### Which biaxial strain in the (0001) plane gives ScVC2 (R-3m) the wanted density

The question was at which biaxial strain in the (0001) plane the density of ScVC2 (R-3m) reached 4.640 g/cm³, within 0.007 g/cm³. We answered it with PBE calculations in GPAW 26.7.0. We could run the calculations at -0.75, 0, +0.75 and +1.5 % and at no other settings.

First we tried 0 %. That gave 4.735 g/cm³.
We had a value that was too high. The physics was clear: stretching a crystal usually lowers its density. So +0.75 % came next. Its result was 4.688 g/cm³.
A linear estimate put the target at about +1.52 %. The next run used +1.5 %, the nearest setting. Result: 4.642 g/cm³.
The result was close enough to the target of 4.640 g/cm³. The search ended after three runs.